Goal: one of 12 crystals of space group R3m with a minimum direct gap of 3.80 eV, within 0.10 eV. Candidates are calculated singly with HSE06 in the unnamed code. I took the structures from an earlier relaxation with r2SCAN. Below, each candidate is listed with its mean atomic mass, which I already have.

| candidate | mean atomic mass (u) |
|---|---|
| Zn5Cd2Te7 | 103.2 |
| Al2O3 | 20.4 |
| Ga2O3 | 37.5 |
| Ga4In3As7 | 82.0 |
| Al3GaInSb5 | 87.4 |
| AlInP2 | 50.9 |
| AlGa3As2P2 | 56.0 |
| Al4CdAs4S | 55.2 |
| AlB4As2P3 | 31.3 |
| In2O3 | 55.5 |
| AlGa3InSb5 | 96.0 |
| AlGaIn3Sb5 | 105.0 |

Earlier results for crystals of space group R3m show that those with a higher mean atomic mass mostly have a smaller value of minimum direct gap. I use this to choose the next candidate.

The search begins with AlGa3InSb5. Its minimum direct gap is 0.47 eV.

The result is below the target. Next is Ga2O3, with a lower mean atomic mass of 37.5 u, which gives 3.78 eV.

This is the crystal I was looking for, so the search ends here.